**Target mean nearest-neighbour distance of AlGaInN3 (Cm): scan over biaxial strain in the (010) plane**

We searched for the biaxial strain in the (010) plane that brought the mean nearest-neighbour distance of AlGaInN3 (Cm) to 1.970 Å, within 0.002 Å, using PBE calculations in VASP 6.6.1. Runs were limited to -2.4, -1.2, 0, +1.2 and +2.4 %, and the answer was sought among these settings only.

The search began with a run at -2.4 % and a result of 1.937 Å. Because stretching a crystal usually moves its atoms apart, a value that was too low pointed towards -1.2 %. The run at -1.2 % gave 1.947 Å. From the last two runs, a linear estimate placed the target near +1.6 %. We used the closest available setting, +1.2 %, and obtained 1.969 Å. With this result inside the tolerance, the search was complete after three runs.